Pressure and the band gap of H3C4S2NO (P-1)

The search described here concerns the pressure at which the band gap of H3C4S2NO (P-1) attains 0.968 eV, allowing a deviation of 0.030 eV. It relies on calculations with TASK, run in VASP. Structural relaxation preceded these calculations and was performed with HSE06+D3. Calculations can be performed only at the following settings: 0, 2, 4 and 6 GPa.

The search begins at 0 GPa, where the result is 1.649 eV. At the limit of the range the value obtained was higher than required. The search therefore moves inward to 4 GPa, for which the calculation gives 1.119 eV. The last two runs, joined by a straight line, indicate the target at roughly 5.1 GPa. The closest setting that can be used is 6 GPa, where the result is 0.952 eV. The target is thereby reached within the tolerance, and the search closes after three runs.